### Screening crystals that contain barium for a target formation energy

The task was to identify which of 14 crystals that contain barium has a formation energy of -2.63 eV/atom within 0.08 eV/atom. The formation energy was computed successively for individual candidates with PBE in GPAW 26.7.0. The mean atomic mass of each candidate is already known and is listed below.

```
candidate           mean atomic mass (u)
BaPd2As2 (I4/mmm)                 100.00
BaF2 (Pnma)                        58.44
BaAlSiH (P3m1)                     48.35
BaTiAl2O6 (I-42m)                  33.52
BaSnO2 (R3m)                       72.01
Ba2MgCl6 (P-3m1)                   56.85
Ba2ZnBiAs (Ima2)                  124.79
Ba2AgAuBi2 (P-6m2)                166.24
Ba2AlSb (Amm2)                    105.85
Ba2NCl (R-3m)                      81.03
BaCdSbF (P4/nmm)                   97.62
BaSrTiPbO6 (Pmm2)                  57.60
BaSc2SnO6 (R32)                    44.19
Ba2CoNiSe4 (P4mm)                  88.52
```

Earlier results for crystals that contain barium show that those with a higher mean atomic mass mostly have a higher formation energy. This trend was used to guide the choice among the candidates.

1. The calculation for BaAlSiH, taken first, gives -0.44 eV/atom.
2. The value lies above the target. The next candidate, BaTiAl2O6, has a lower mean atomic mass of 33.52 u and gives -2.63 eV/atom.

This crystal thus satisfies the target of -2.63 eV/atom within the tolerance and is the one sought.